Selecting from crystals of four elements by mean nearest-neighbour distance

Which of these 15 crystals of four elements has a mean nearest-neighbour distance of 2.1471 Å, within 0.0300 Å? We calculate the mean nearest-neighbour distance with SevenNet-0 in SevenNet 0.13.0, one candidate at a time.

We do know one thing in advance: the mean atomic mass of each candidate, listed below.

```
candidate    structure  mean atomic mass (u)
CaMg2Sn2S5      I4/mmm                    49
La2ScTiO6       P4/mmm                    47
Na2CdFeAs2       P-4m2                    61
Al3CoNi3Pt          Pm                    64
LiScRhSb         F-43m                    69
CrFeCoGe         F-43m                    60
Ba3SrBi2O9       P-3m1                    71
AlGa2In3Sb6       C222                   103
Ba2SrTi3O9        Amm2                    43
CsLaAl2Ge2        Pmm2                    79
HfTi2Pb3O9        Cmmm                    69
Na3TaNb2O9        Cmmm                    39
Ag2HgSnTe4        Pmm2                   131
BaAl2AuGe         I4mm                    92
Ba2ScRuO6        Fm-3m                    52
```

Among crystals of four elements, a higher mean atomic mass has mostly gone with a larger mean nearest-neighbour distance in earlier results. This tells us where to look first.

1. The search starts at Na2CdFeAs2, and the mean nearest-neighbour distance we obtain is 2.7934 Å.
2. Too high. We therefore choose Na3TaNb2O9, with a lower mean atomic mass of 39 u, and obtain 2.1616 Å.

This result agrees with 2.1471 Å within the tolerance, and the search ends with this crystal after two runs.